## Finding the share of Sb replaced by As that gives GaSb (zinc blende) a set mean nearest-neighbour distance

Search over share of Sb replaced by As for GaSb (zinc blende): the mean nearest-neighbour distance should come to 2.6360 Å within 0.0200 Å. Calculations: PBE, VASP 6.6.1. Runs are limited to 0, 25, 50, 75 and 100 %.

Starting at 0 %, the result is 2.6912 Å. First run at an extreme setting: the value is too high. All remaining settings lie on one side of it. Next is 25 %, with a result of 2.5968 Å. The search ends without a match. 0 % and 25 % are neighbours among the available settings, and their results bracket 2.6360 Å without either falling within the tolerance. Closest is 25 %, with 2.5968 Å. Linear interpolation puts the target at about 15 %.